We look for a Young's modulus of 27 GPa, within 5 GPa, among 10 crystals of space group Cmcm. Each candidate is calculated separately. The method is PBEsol, the unnamed program.

Below is the volume per atom of each candidate, as found in earlier calculations.

```json
[
  {"candidate": "ScZnNi", "volume per atom (Å³)": 14.9},
  {"candidate": "RbY2CuS4", "volume per atom (Å³)": 22.5},
  {"candidate": "ZrSn2", "volume per atom (Å³)": 22.4},
  {"candidate": "ThAl4Co", "volume per atom (Å³)": 17.6},
  {"candidate": "Si", "volume per atom (Å³)": 21.6},
  {"candidate": "ThAl2Pt", "volume per atom (Å³)": 19.8},
  {"candidate": "Ti3Ru", "volume per atom (Å³)": 15.1},
  {"candidate": "InI", "volume per atom (Å³)": 34.6},
  {"candidate": "NaY2CuS4", "volume per atom (Å³)": 20.9},
  {"candidate": "ThRbCuS3", "volume per atom (Å³)": 25.5}
]
```

Earlier results hold a useful hint for crystals of space group Cmcm. Those with a larger volume per atom tend to have a lower Young's modulus. So the volume per atom guides the search.

The search begins with NaY2CuS4, which gives 81 GPa. The result is too high. A crystal with a larger volume per atom should help. We choose ThRbCuS3, at 25.5 Å³, and get 45 GPa. The value is above the target. Next comes InI, whose volume per atom is larger at 34.6 Å³. The result is 28 GPa. This is the crystal we want. It took three runs to find it.